Which of 11 crystals that contain oxygen has a density of 7.958 g/cm³, within 0.200 g/cm³? We calculate the density with PBE in SIESTA, one candidate at a time. The table lists the mean atomic mass of each candidate, which we already know.

| candidate | structure | mean atomic mass (u) |
|---|---|---|
| Zn3CdO4 | Pm-3m | 46.57 |
| Li2CO3 | C2/m | 12.31 |
| MgO | P6_3/mmc | 20.15 |
| CaTaBiO6 | F-43m | 58.44 |
| Na4TaO4 | I4/m | 37.43 |
| CsNa2BO3 | Pmmn | 33.96 |
| TaNbO4 | Cmmm | 56.31 |
| CaZrO3 | P4mm | 35.86 |
| CaHf2PbO6 | P4/mmm | 70.03 |
| Na2Bi2SO3 | Imm2 | 68.00 |
| BaHf2SnO6 | P4/mmm | 70.90 |

Earlier results on crystals that contain oxygen point to a trend: where the mean atomic mass is higher, the density is mostly higher. This trend guides the choice.

The first candidate is Na2Bi2SO3. It gives 5.379 g/cm³.

That is too low, so we turn to a crystal with a higher mean atomic mass: BaHf2SnO6, with 70.90 u. It gives 8.076 g/cm³.

The search ends at BaHf2SnO6: it gives 8.076 g/cm³, close enough to 7.958 g/cm³.